This entry records the search for the biaxial strain in the (100) plane at which the mean nearest-neighbour distance of HfPdSe4 (P2/m) reaches 2.5840 Å, within 0.0007 Å. Each run is a rev-vdW-DF2 calculation performed in VASP 6.6.1. Calculations are available only at the following settings: -3, -1.5, 0, +1.5 and +3 %.

The first run, at 0 %, gives 2.5883 Å. So far the result is too high. It is known that stretching a crystal usually moves its atoms apart. The search therefore moves to -1.5 %, which yields 2.5844 Å. This value meets the target of 2.5840 Å within the tolerance, which concludes the search.